The task is to find, among 11 crystals that contain aluminium, a crystal whose formation energy is -2.712 eV/atom within 0.050 eV/atom. I run PBEsol in Quantum ESPRESSO for one candidate after another. Here is the volume per atom of each candidate, as known from previous calculations.

```
candidate    structure  volume per atom (Å³)
YAlN2           P4/mmm                11.940
YScAlN3           Cmmm                11.610
Al2GaSb2P         P3m1                25.783
TaMnAlNi         F-43m                12.951
SrNbAl2O6          R32                10.094
Al2CS            P-4m2                15.174
AlB2P2N           Imm2                11.489
Al4AsP3          P-43m                21.005
AlIn4Sb3As2        R3m                30.826
AlGa3SbPN2          Cm                17.218
AlSiP             P3m1                20.396
```

For crystals that contain aluminium, a larger volume per atom has mostly gone with a higher formation energy in earlier results, and this guides my choice.

I start with Al2GaSb2P. The calculation gives -0.205 eV/atom. Too high. The next candidate should have a smaller volume per atom, so I pick SrNbAl2O6 (10.094 Å³), which gives -2.724 eV/atom. It matches the target of -2.712 eV/atom within the tolerance, so this is the crystal I was looking for.